### Finding the biaxial strain in the (010) plane that gives Al2O3 (Pna2_1) a chosen strain normal to the plane

At which biaxial strain in the (010) plane does the strain normal to the plane of Al2O3 (Pna2_1) reach -0.941 %, within 0.200 %? Calculations with PET-OMat-S in UPET answer this. The possible settings are -2.4, -1.2, +1.2 and +2.4 %. Values between them were not calculated.

The search starts at -1.2 %. This gives 0.969 %. The last result was too high. In general, a crystal that is stretched in a plane usually gets thinner across it. This led to +2.4 % as the next setting, with a result of -1.779 %. A linear estimate from the last two runs puts the target near +1.3 %. The closest setting is +1.2 %, which gives -0.928 %. This is within the tolerance, and the search ended.